Identifying, among crystals that contain lithium, a crystal with the required minimum direct gap

Among 13 crystals that contain lithium, we seek one whose minimum direct gap is 5.222 eV within 0.100 eV, calculating candidates one by one with optB88-vdW in CP2K. The calculations start from structures that had been relaxed with PBEsol.

The table below gives the mean atomic mass of each candidate, which is known in advance.

```
candidate     structure  mean atomic mass (u)
LiGaO2         P4_12_12                  27.2
LiGaTe2           I-42d                  83.0
NaLiNb2O6            R3                  31.2
Li4TaV2BiO12         R3                  35.6
Li6HS2Br             C2                  18.7
LiInO2         P4_12_12                  38.4
Li6HS2I              C2                  23.4
KLi4NbO5            P-1                  21.8
LiAuCl2          P4/mmm                  68.7
Li4TiS4           I-42m                  22.7
Li2SnO3          Cmc2_1                  30.1
Li2CO3             C2/c                  12.3
LiNbO2         P6_3/mmc                  33.0
```

Among crystals that contain lithium, a higher mean atomic mass has generally gone together with a smaller minimum direct gap in earlier results. The search makes use of this.

Starting with Li4TaV2BiO12, one obtains a minimum direct gap of 1.635 eV. The value lies below the target, and Li2CO3, whose mean atomic mass of 12.3 u is lower, is tried next. The result is 5.261 eV. This is the crystal that was looked for, and no further candidates need be examined.